In this example we wanted to know at which biaxial strain in the (110) plane the minimum direct gap of Sr2ZrTiO6 (I4/m) reached 2.72 eV, within 0.01 eV. We answered this with PBE calculations in Quantum ESPRESSO 7.5. We restricted ourselves to -3, -1.5, 0, +1.5 and +3 %, because no calculations could be carried out at any other setting.

As a starting point we chose 0 %. The result was 2.66 eV. That was too low. To learn which way the value changed, we ran a second calculation at -1.5 %, which gave 2.72 eV. This was within the tolerance, so the search stopped here.